Target: an effective hole mass of 1.74 mₑ, within 0.06 mₑ, among 12 crystals that contain gallium. Candidates were calculated one by one with WC in FLEUR MaX-R8.1. Before the calculations, the structures were relaxed using PBEsol.

The minimum direct gap of each candidate is already known from earlier calculations:

```
candidate     structure  minimum direct gap (eV)
LiGaC      half-Heusler                      1.6
Sc2AlGaN4          Pmmm                      0.7
Ga2AsP            P-4m2                      1.0
YScGaN3            Imm2                      1.6
GaAlN2            P-4m2                      2.8
GaInO3              R-3                      1.8
Y2GaN3           I4/mmm                      0.7
YScGa2N4           R-3m                      1.8
YGaN2               R3m                      1.4
Ga2InP3            P3m1                      0.9
YGaN2             P-4m2                      1.7
GaInP2              R3m                      0.6
```

The choice is guided by earlier results for crystals that contain gallium: in these, a larger minimum direct gap usually comes with a larger effective hole mass.

Starting with Sc2AlGaN4, we obtain 0.29 mₑ. Too low. A larger minimum direct gap should help, so GaInO3 (1.8 eV) comes next, giving 1.73 mₑ. So this is the one, and the search is complete after two runs.